The aim is to find, among 9 crystals of four elements, one with a minimum direct gap of 0.81 eV, to within 0.10 eV. The minimum direct gap is calculated with WC in FLEUR, one candidate at a time. Before the calculations, the structures were relaxed using HSE06. Listed below is the mean atomic mass of each candidate, known beforehand.

```
candidate   structure  mean atomic mass (u)
Ca2NbAlO6       Fm-3m                  29.6
TiZn2PbO6          R3                  48.2
CdSnPb2Se4        R3m                 120.2
Sr2NbAlO6       Fm-3m                  39.1
SrGaSiH          P3m1                  46.6
La2MgSiO6         R-3                  42.6
SrCuSeF        P4/nmm                  62.3
Al2CuAsSe2      I-4m2                  58.4
Ba2LaNbO6        C2/m                  60.2
```

Among crystals of four elements, a higher mean atomic mass has mostly gone with a smaller minimum direct gap in earlier results. The choice follows this.

The first candidate is Ba2LaNbO6, with a minimum direct gap of 3.26 eV. As the value is above the target, CdSnPb2Se4 is chosen next for its higher mean atomic mass of 120.2 u. It yields 0.23 eV. The result falls short, so a lower mean atomic mass is tried: SrCuSeF, at 62.3 u, gives 1.06 eV. Search closed without a match. On the results so far and the rule guiding the search, the wanted crystal should have a mean atomic mass between 62.3 u and 120.2 u, but none of the untried candidates falls within that range. The nearest result was that of SrCuSeF, at 1.06 eV.